Goal: find the pressure that gives Al2GaSb2As (Imm2) a band gap of 0.51 eV, to within 0.01 eV. Method: PBEsol in Quantum ESPRESSO. Runs are possible only at 0, 1.5, 3, 4.5 and 6 GPa.

At 4.5 GPa, the first run gives 0.59 eV. That is above the target. A single run cannot tell the direction, so we also try 6 GPa. It gives 0.61 eV. The linear estimate from the last two runs is about −1.5 GPa. We take 0 GPa, the closest available setting. The result is 0.51 eV. The tolerance is met, and no further run is needed.